**Finding the strain along [0001] under uniaxial stress that gives MgSiSbN (P3m1) a wanted minimum direct gap**

We want the minimum direct gap of MgSiSbN (P3m1) to be 0.74 eV, within 0.02 eV, and vary the strain along [0001] under uniaxial stress to get there. The calculations use HSE06 in VASP 6.6.1. These values rest on structures relaxed earlier with PBEsol. The available settings are -2, -1, 0, +1 and +2 %. Runs at other values are not possible.

Starting at 0 %, the value comes out as 0.84 eV. Too high. One run alone does not tell which way to move, so a second run follows at +1 %, giving 0.75 eV. Since this lies within the tolerance, the setting is accepted and the search ends.